Among 14 crystals of space group P4/mmm that contain platinum, one with a density of 8.145 g/cm³ within 0.400 g/cm³ is sought. Candidates are calculated one after another using r2SCAN in VASP. The mean atomic mass of each candidate is already known and is listed below.

\begin{tabular}{lr}
\hline
candidate & mean atomic mass (u) \\
\hline
Pt2SiGe & 123 \\
CuAgPt2 & 140 \\
Ni4Cu5Pt & 75 \\
InPt5P & 160 \\
Pt2B & 134 \\
PtRhMo6 & 109 \\
K2PtCl4 & 59 \\
Al3Cu2Pt & 67 \\
Pt2SeO & 121 \\
CoPtSi4 & 61 \\
Ga2NiPt & 98 \\
HgPtTeSe & 151 \\
MnNi6Pt5 & 115 \\
GaPt5P & 154 \\
\hline
\end{tabular}

Among crystals of space group P4/mmm that contain platinum, a higher mean atomic mass has in earlier results mostly gone together with a higher density, and the selection follows this relation.

The initial calculation, for PtRhMo6, yields 11.854 g/cm³. A result above the target calls for a crystal with a lower mean atomic mass. The next candidate, Ni4Cu5Pt (75 u), gives 10.805 g/cm³. As the result exceeds the target, the next candidate has a lower mean atomic mass. This is CoPtSi4, at 61 u, which gives 7.199 g/cm³. Following a straight line through the two most recent results leads to a mean atomic mass near 65 u. The next candidate is therefore Al3Cu2Pt, at 67 u, giving 8.264 g/cm³. This crystal thus meets the target of 8.145 g/cm³ within the tolerance and ends the search after four runs.